Task: determine the share of Zn replaced by Mg for which the lattice parameter a of Zn2SeS (P-4m2) equals 3.999 Å to within 0.010 Å, using PBEsol calculations in GPAW. Only 0, 25, 50, 75 and 100 % may be used as settings for the runs.

We start at 0 % and obtain 3.886 Å. Since the first run was already at an end of the range and came out too low, all remaining settings lie on one side. 25 % is next and gives 3.941 Å.

Linearly, the target would lie at about 51 %. The closest setting available is 50 %. It gives 4.004 Å. The result agrees with the target of 3.999 Å within the tolerance, so no further runs are needed.

Below is a summary of every run, listed in the order in which it was done.

```
share replaced (%)  a (Å)
0                   3.886
25                  3.941
50                  4.004
```